At what thickness of a film with (010) faces does ScAlN2 (Pna2_1) reach a minimum direct gap of 2.90 eV, to within 0.02 eV? Calculations with r2SCAN+rVV10 in the unnamed plane-wave code answer this. Any answer must be taken from the settings that can actually be run, which are 3.4, 6.8, 10.3 and 13.7 Å.

The search begins with a run at 3.4 Å, giving 2.42 eV. The first run used the setting at one end of the range, and its value came out too low. That leaves only the settings on one side, so 10.3 Å is tried next. It gives 2.95 eV. The target lies between the results at 3.4 Å and 10.3 Å, so the next run is at 6.8 Å, in between. It gives 2.89 eV. That meets the target: at 6.8 Å, the value is 2.89 eV, close enough to 2.90 eV, after three runs in all.